We wanted to find the strain along [100] under uniaxial stress at which Ta3N5 (Cmcm) had a transverse strain of -1.1 %, give or take 0.1 %. For that we ran PBEsol in VASP 6.6.1. Only the settings -3, -1.5, +1.5 and +3 % are admissible for the calculations.

The first run, at -1.5 %, gave 0.6 %.

Since a crystal that is stretched in one direction usually shrinks across it, and our value was too high, we went to +3 % next. It came out at -1.0 %.

This was close enough to -1.1 %, so no further runs were needed.